Target: a minimum direct gap of 1.9 eV, within 0.1 eV. The candidates are 8 crystals that contain iodine. Their minimum direct gap is calculated one by one with PBE+D4 in VASP 6.6.1. The crystal structures were relaxed beforehand with PBE+D3(BJ). The table below gives the known mean atomic mass of each candidate.

```
candidate  structure  mean atomic mass (u)
BiTeI         P2_1/c                154.49
AuTeI         P2_1/c                150.49
BiSbS2I2      Pmn2_1                108.11
SbTeI         P2_1/c                125.42
InTeI         P2_1/c                123.11
LaBiI2O2        P4mm                105.61
CdI2          P6_3mc                122.07
BiSbSe2I2     P2_1/m                123.75
```

Earlier results for crystals that contain iodine show a trend. Those with a higher mean atomic mass mostly have a smaller minimum direct gap. This guides the choice. The rule applies only to crystals that contain iodine.

BiSbS2I2 is calculated first. Its minimum direct gap is 1.6 eV. This lies below the target. The search moves to a lower mean atomic mass. The candidate is LaBiI2O2 (105.61 u), and it gives 1.9 eV. This is the crystal sought. The search is complete.